Among 12 crystals that contain gold, one with an elastic constant C12 of 39.45 GPa is wanted, to within 2.00 GPa. The elastic constant C12 is obtained for each candidate in turn with MACE-MPA-0, using MACE 0.3.16. The table below gives the volume per atom of each candidate, taken from earlier calculations.

\begin{tabular}{lr}
\hline
candidate & volume per atom (Å³) \\
\hline
AgAuPdSn (R-3m) & 18.4 \\
Mn6InAuC2 (P4/mmm) & 12.6 \\
SrCu3AuSb2 (R3m) & 20.7 \\
In2NiCu2Au (P3m1) & 15.8 \\
NaAuBrCl (R3m) & 30.6 \\
CuAu2Sn (Heusler) & 18.2 \\
AuSn3 (I4/mmm) & 25.0 \\
Rb5AuSb2 (R-3m) & 41.5 \\
YAuSn (half-Heusler) & 25.6 \\
In4CuAu (I422) & 21.7 \\
AuRhBi4 (I422) & 25.5 \\
Sr4AuPt3As4 (P6\_3/mmc) & 24.3 \\
\hline
\end{tabular}

Among crystals that contain gold, a larger volume per atom has mostly gone with a lower elastic constant C12 in earlier results, and the choice of candidates is guided by this.

The first candidate is Rb5AuSb2, with an elastic constant C12 of 12.59 GPa.

The result is below the target, which points to a crystal with a smaller volume per atom. NaAuBrCl, whose volume per atom is 30.6 Å³, gives 39.81 GPa.

The search therefore ends here, after two runs, with this crystal as the answer.